At which biaxial strain in the (001) plane does GaCl2 (Pnna) reach a minimum direct gap of 3.725 eV, within 0.020 eV? This is determined by calculations with PBE in CP2K. Crystal structures were relaxed with PBEsol before these calculations. The permitted settings are -1.5, 0, +1.5 and +3 %. No other values can be requested.

Starting value: 3.524 eV at 0 %. This is too low. A single run does not show which direction raises the value, so a second run is made at -1.5 %. It gives 3.425 eV.

A straight line through the last two runs reaches the target at about +3.0 %. The nearest available setting is +3 %, which gives 3.738 eV. That lies within the tolerance, so no further runs are made.